For CaLaSn6 (P4/mmm), we look for the biaxial strain in the (110) plane at which the volume per atom comes to 26.843 Å³, within 0.070 Å³. Each run is a calculation with PBEsol in VASP. Calculations are available only at the following settings: -2, -1, 0, +1 and +2 %.

Our starting point is 0 %, which gives 26.116 Å³. The value so far is too low. Since stretching a crystal usually gives it more volume, the next setting should lie on the side this indicates, so we try +2 %. It gives 26.849 Å³. With this, the target of 26.843 Å³ is met within the tolerance, and the search is complete.